The ionisation energy of films with (010) faces and the choice of a crystal

The question is which of 13 films with (010) faces has an ionisation energy of 4.3 eV, within 0.1 eV. The ionisation energy is calculated with PBEsol in GPAW, one candidate at a time.

The table below lists the band gap of every candidate, taken from earlier calculations.

\begin{tabular}{lrrr}
\hline
candidate & crystal structure & film & band gap (eV) \\
\hline
Ti2N2O(010) & Cmc2\_1 & 6.0 Å & 2.2 \\
Zn2CdHgS4(010) & Cm & 5.9 Å & 2.0 \\
Si3Sn(010) & Fmm2 & 19.2 Å, H-capped & 0.3 \\
Al5As3P2(010) & Cm & 7.9 Å & 1.1 \\
Pb5Te3Se2(010) & C2/m & 12.6 Å & 0.8 \\
ZrTiS4(010) & P2\_1/m & 3.7 Å & 1.4 \\
Mg2SeS(010) & Pmmn & 5.3 Å & 2.4 \\
Al4Sb2AsP(010) & Cm & 8.3 Å & 0.9 \\
Ge3SnTe2Se2(010) & Cm & 6.2 Å & 0.5 \\
Ge4SnTe5(010) & Cm & 6.3 Å & 0.3 \\
BaSnS2(010) & P2\_1/c & 18.1 Å & 1.7 \\
LiAg2Br3(010) & Cmmm & 8.4 Å & 0.8 \\
CsBaI3(010) & Pnma & 5.2 Å & 4.1 \\
\hline
\end{tabular}

Among films with (010) faces, a larger band gap has mostly come with a higher ionisation energy in earlier results, which guides the selection.

For Pb5Te3Se2(010), the first candidate, the ionisation energy comes out as 4.5 eV.

Since the result is too high, Ge3SnTe2Se2(010) is taken next, with its smaller band gap of 0.5 eV. It gives 4.7 eV.

For Ge3SnTe2Se2(010), the result departs from the target despite the rule of thumb. The band gap is evidently not the only factor, and the search proceeds. Since the result lies above the target, the next candidate should have a smaller band gap. The choice is Si3Sn(010) (0.3 eV), giving 4.3 eV.

The crystal sought is thus found, its value meeting the target of 4.3 eV within the tolerance.